### Selecting from films that contain aluminium by surface energy

Calculations with r2SCAN+D4 in the unnamed plane-wave code were made, one candidate at a time, to find which of 10 films that contain aluminium reached a surface energy of 0.81 J/m², within 0.07 J/m². Values of the mean nearest-neighbour distance for all candidates came from earlier calculations and are shown below.

```
candidate        crystal structure    film  mean nearest-neighbour distance (Å)
GaAlAs2(11-20)                P3m1  12.0 Å                                2.424
Ga3AlN4(010)                  C2/m   6.0 Å                                1.932
AlGaIn2P4(010)                  Cm  10.1 Å                                2.390
GaAlP2(11-20)                 P3m1  11.7 Å                                2.327
AlP(10-10)                wurtzite  10.0 Å                                2.314
Al2BN3(100)                 Cmc2_1  13.4 Å                                1.684
AlN(11-20)                wurtzite   9.4 Å                                1.836
Sr3Al2O6(101)               I4/mmm  11.0 Å                                2.018
Li3Al2GaO6(010)               C2/m  12.8 Å                                1.904
AlGaAsP(010)                    Cm   5.9 Å                                2.358
```

For films that contain aluminium, a larger mean nearest-neighbour distance had mostly coincided with a lower surface energy in earlier results, so candidates were selected with this in mind.

1. The first candidate was GaAlP2(11-20), whose surface energy came out as 1.01 J/m².
2. To bring the value down, the search moved to a larger mean nearest-neighbour distance: AlGaIn2P4(010), with 2.390 Å, gave 0.93 J/m².
3. As the result lay above the target, GaAlAs2(11-20) was taken next for its larger mean nearest-neighbour distance of 2.424 Å, and it gave 0.83 J/m².

With this result the crystal being looked for had been found, after three runs.